# Target band gap of Zr3GeO8 (I-42m): scan over biaxial strain in the (001) plane

Calculations with PBE in Quantum ESPRESSO 7.5 were used to find the biaxial strain in the (001) plane giving Zr3GeO8 (I-42m) a band gap of 4.12 eV, within 0.01 eV. No runs were possible between or beyond the listed settings, which were -1.6, -0.8, 0, +0.8 and +1.6 %.

The search began at 0 %, which gave 4.06 eV. The result fell short of the target, but a single run gave no direction. A second run at +1.6 % gave 3.91 eV.

A linear estimate from the last two runs put the target at about -0.64 %. The run was made at -0.8 %, the nearest available, and gave 4.12 eV. That met the target of 4.12 eV within the tolerance, so the search stopped.